SevenNet-0 calculations in SevenNet 0.13.0, one candidate at a time, are used to find which of 8 crystals that contain rubidium reaches a Young's modulus of 24 GPa within 2 GPa. Each candidate's volume per atom, taken from earlier calculations, is listed in the table.

\begin{tabular}{lrr}
\hline
candidate & structure & volume per atom (Å³) \\
\hline
Rb2SrSnBr6 & P2\_1/c & 39.4 \\
Rb2Al2SO3 & R-3m & 20.4 \\
Rb2IBr & P4/mmm & 41.0 \\
Rb2Ba3Sr3 & R3m & 63.5 \\
RbTaN2 & R-3m & 15.0 \\
Rb2CuAuO2 & C2/m & 26.0 \\
Rb2SiF6 & Fm-3m & 17.7 \\
RbLi2BiI6 & Fm-3m & 53.2 \\
\hline
\end{tabular}

Guided by earlier results, in which crystals that contain rubidium with a larger volume per atom mostly show a lower Young's modulus, the search proceeds accordingly.

We start with Rb2SrSnBr6, whose Young's modulus comes out as 16 GPa. The result falls short of the target. Next is Rb2CuAuO2, with a smaller volume per atom of 26.0 Å³, which yields 25 GPa. This crystal is the one sought, and the search ends.